### Screening crystals that contain gallium for a chosen Debye temperature

Aim: find which of 15 crystals that contain gallium reaches a Debye temperature of 366.7 K, give or take 20.0 K. Method r2SCAN, program unnamed, one crystal at a time.

The mean nearest-neighbour distance of every candidate is known from earlier calculations. I list them here.

| candidate | mean nearest-neighbour distance (Å) |
|---|---|
| Al2Ga3InN6 (P31m) | 1.9295 |
| AlGaInSb3 (P6_3mc) | 2.6959 |
| Ga3InN4 (P3m1) | 1.9629 |
| GaInSe3 (P6_3/mmc) | 2.5961 |
| Ga4Cu2P2Se3S (C2) | 2.3412 |
| Al5GaAs3N3 (P3m1) | 2.0615 |
| AlGa4InAs3P3 (P1) | 2.4072 |
| ZnGa2CdCu2S6 (P1) | 2.3004 |
| ZnAlGaSe4 (I-4) | 2.4150 |
| GaInAsN (I2_12_12_1) | 2.1839 |
| Sc5GaN6 (P-3m1) | 2.2206 |
| ScGaO3 (P6_3cm) | 1.9594 |
| TiGa2Ag (P-6m2) | 2.7678 |
| YAlGaInO6 (R3) | 1.9652 |
| GaIn2As3 (P3m1) | 2.5470 |

Among crystals that contain gallium, a larger mean nearest-neighbour distance has mostly gone with a lower Debye temperature in earlier results, so I let the mean nearest-neighbour distance guide my choice. I start with Ga3InN4: 541.9 K. Above target, so I go to Sc5GaN6, with a larger mean nearest-neighbour distance of 2.2206 Å, and get 805.8 K. The result for Sc5GaN6 moved away from the target, against the rule of thumb, so mean nearest-neighbour distance is not all that counts. I carry on. Since the value is too high, I pick TiGa2Ag, whose mean nearest-neighbour distance is larger at 2.7678 Å. Result: 360.6 K. It matches 366.7 K within the tolerance, so this is the crystal I wanted.